Searching films that contain selenium for a given electron affinity

The search covers 11 films that contain selenium. For each candidate, GPAW calculates the electron affinity with PBEsol. The target is 3.41 eV, with a tolerance of 0.05 eV. The crystal structures were relaxed beforehand with PBE. Earlier calculations give the band gap for every candidate. They are listed below.

| candidate | crystal structure | film | band gap (eV) |
|---|---|---|---|
| CdSe(10-10) | wurtzite | 15.2 Å | 0.928 |
| ZnCdSeS(11-20) | P3m1 | 4.1 Å | 2.467 |
| Bi2Sb2Te3Se3(010) | Cm | 4.2 Å | 1.538 |
| GaPSe4(100) | I-4 | 12.0 Å | 1.275 |
| ZnSe(10-10) | wurtzite | 14.0 Å | 1.498 |
| Zn2SeS(010) | Pmc2_1 | 20.5 Å | 1.524 |
| MgCd3Te2Se2(11-20) | P3m1 | 11.3 Å | 1.365 |
| Zn2Cd2Hg2Te3Se3(010) | – | 9 Å, Se at the surface | 0.849 |
| Mg3TeSeS(11-20) | P3m1 | 4.3 Å | 3.126 |
| CuSbSe2(010) | Pnma | 4.0 Å | 0.257 |
| Bi2SeO2(101) | I4/mmm | 3.7 Å | 1.557 |

For films that contain selenium, earlier results show a trend. Where the band gap is larger, the electron affinity is mostly smaller. The choice of candidates follows this trend. The first calculation is for MgCd3Te2Se2(11-20). The electron affinity is 4.13 eV. The value is too high. Bi2SeO2(101) is calculated next, because its band gap of 1.557 eV is larger. The result is 3.39 eV. This crystal is the one that was looked for. The search ends here.